## Matching a wanted density of states near the Fermi level among crystals that contain zirconium

This section looks for one among 8 crystals that contain zirconium with a density of states near the Fermi level of 1.2 states/eV per atom, within 0.1 states/eV per atom. Candidates are calculated one at a time with SCAN in VASP 6.6.1. Before these calculations, the structures were relaxed with LDA.

For each candidate, the known mean atomic mass is listed below.

```
candidate  structure  mean atomic mass (u)
ZrHfN2         P-6m2                 74.43
Ba6ZrSnO2     P4/mmm                106.59
Zr4ZnPt         C2/m                104.23
ZrRu2MoN2       P4mm                 69.55
ZrTa3Si4        Pmm2                 93.30
ZrWSi4          F222                 64.57
ZrTaN2         P-6m2                 75.05
ZrTiSi4         Amm2                 41.91
```

Earlier results for crystals that contain zirconium show that those with a higher mean atomic mass mostly have a higher density of states near the Fermi level. This guides the choice. The search begins with ZrTiSi4, which gives 0.2 states/eV per atom. Since this is too low, Zr4ZnPt is chosen next. Its mean atomic mass, 104.23 u, is higher. It gives 0.7 states/eV per atom. This falls short of the target. The next crystal, Ba6ZrSnO2, has a higher mean atomic mass of 106.59 u. Its result is 1.2 states/eV per atom. The value is close enough to 1.2 states/eV per atom. This crystal is therefore the answer.